**Setting the volume per atom of TiO2 (Pbcn) through the choice of strain along [001] under uniaxial stress**

For TiO2 (Pbcn), the strain along [001] under uniaxial stress giving a volume per atom of 10.56 Å³ within 0.01 Å³ is located with PBE calculations in VASP 6.6.1. Calculations are available only at -0.8, 0, +0.8 and +1.6 %.

The calculation at 0 % comes first and gives 10.50 Å³.

The current value is too low, and stretching a crystal usually gives it more volume. Accordingly, +0.8 % is tried next and yields 10.53 Å³.

A straight line through the last two runs reaches the target at about +1.60 %. The nearest available setting, +1.6 %, gives 10.56 Å³.

This meets the target within tolerance, which ends the search.

The following table collects all runs from the preceding description, in the order in which they were made.

\begin{tabular}{lr}
\hline
strain (\%) & volume per atom (Å³) \\
\hline
0 & 10.50 \\
0.8 & 10.53 \\
1.6 & 10.56 \\
\hline
\end{tabular}